**Finding the share of Sb replaced by As that gives ScSbTe2Se (single layer) a target band gap**

At which share of Sb replaced by As does the band gap of ScSbTe2Se (single layer) reach 0.75 eV, within 0.02 eV? We answer this with PBE calculations in Quantum ESPRESSO. Calculations can be done at 0, 33.3, 66.7 and 100 % only.

At 0 %, the first run gives 0.82 eV. The search started at an end of the range. That result is too high. The remaining settings all lie on one side. We run 33.3 % next and obtain 0.76 eV. The result meets the target of 0.75 eV within the tolerance. The search ends after two runs.